We wish to determine the biaxial strain in the (111) plane that brings the Fermi velocity of AlRu (CsCl type) to 5.712 ×10⁵ m/s, to within 0.010 ×10⁵ m/s. The calculations are made in Quantum ESPRESSO 7.5 with PBEsol. In the present case, a calculation can be run at -1.5, -0.75, 0, +0.75 and +1.5 % only.

At 0 %, the calculated value is 5.660 ×10⁵ m/s. We are below the target, and from one result we cannot yet tell the direction. We therefore calculate at +0.75 % as well, with the result 5.584 ×10⁵ m/s.

Assuming a straight line through the two most recent points, we expect the target at about -0.51 %. The run at -0.75 %, the nearest available setting, gives 5.715 ×10⁵ m/s. This is within the tolerance of the target, so the search ends here after three runs.